We look for a crystal among 8 crystals of the NiAs type with a bulk modulus of 56.62 GPa, to within 5.00 GPa. Each candidate is calculated separately, using r2SCAN+rVV10 in VASP 6.6.1. We start from the mean nearest-neighbour distance of the candidates, taken from earlier calculations and collected in the table below.

| candidate | mean nearest-neighbour distance (Å) |
|---|---|
| SnS | 2.913 |
| InN | 2.349 |
| PbS | 2.990 |
| ScS | 2.621 |
| ScTe | 2.942 |
| YN | 2.463 |
| ScSe | 2.741 |
| ScN | 2.275 |

For crystals of the NiAs type, earlier results suggest that the bulk modulus is mostly lower when the mean nearest-neighbour distance is larger. The choice of candidates follows this trend.

We start with ScN, which gives 202.14 GPa.

The target lies below this result, so the search continues with PbS, which has a larger mean nearest-neighbour distance of 2.990 Å. It yields 58.82 GPa.

Its result is within the tolerance, so the search stops here with this crystal as the answer.